Which of 11 crystals that contain bismuth reaches a minimum direct gap of 2.1 eV, within 0.1 eV? To answer this, the minimum direct gap is calculated with MS2 in VASP, one candidate after another. The crystal structures used in these calculations had previously been relaxed with PBE. Already known for each candidate is the mean atomic mass, which the following table lists.

| candidate | structure | mean atomic mass (u) |
|---|---|---|
| Ba2Bi2O5 | P2_1/c | 85.8 |
| LaAl2BiO6 | I-42m | 49.8 |
| NaBiTe2 | P3m1 | 121.8 |
| LiBiO2 | R-3m | 62.0 |
| Sc2AlBiO6 | R3 | 42.2 |
| AlBiO3 | R3c | 56.8 |
| BiSeCl | Pnma | 107.8 |
| ScAlBi2O6 | P4/mmm | 58.6 |
| LaAl2BiO6 | R32 | 49.8 |
| KHf2BiO6 | Amm2 | 70.1 |
| Ba2TaBiO6 | Amm2 | 76.1 |

Previous results for crystals that contain bismuth suggest an opposing trend: where the mean atomic mass is higher, the minimum direct gap is mostly smaller, and the search draws on this.

The search begins with AlBiO3, whose minimum direct gap comes out as 3.1 eV. Since this is too high, a crystal with a higher mean atomic mass is taken next: Ba2Bi2O5, with a mean atomic mass of 85.8 u, which gives 2.1 eV. This is accordingly the crystal that the search set out to find.